**Finding the pressure at which InTlPN (R3m) reaches a target lattice parameter a**

Which pressure gives InTlPN (R3m) a lattice parameter a of 3.786 Å? We accept results within 0.005 Å. The calculations use SIESTA with LDA. Only a fixed set of settings can be used. These are 0, 1.5, 3 and 6 GPa.

We start at 0 GPa. The result is 3.835 Å. From physics we know that pressure usually shortens the lattice parameters. The current value is too high, so we move to 1.5 GPa. The result is 3.810 Å. We draw a straight line through the last two results. It meets the target near 2.9 GPa. We run at 3 GPa, the closest setting, and get 3.786 Å. This meets the target. The search is over after three runs.

The following table collects the runs described above. The first run made is at the top.

```
pressure (GPa),a (Å)
0,3.835
1.5,3.810
3,3.786
```